This section describes a search for the pressure that brings the minimum direct gap of CrW2MoO12 (Imm2) to 0.21 eV, within a tolerance of 0.01 eV. All runs used PBEsol in SIESTA 5.4.2. Runs could be performed only at 0, 4, 8 and 16 GPa.

The search begins at 0 GPa, with a result of 0.41 eV. Because the first run was made at an extreme setting and its value came out too high, the search can move in one direction only. With 8 GPa, the result is 0.27 eV. The last step went in the right direction but not far enough, so the next run goes further, to 16 GPa. It gives 0.21 eV. The result falls within the tolerance, which completes the search after three runs.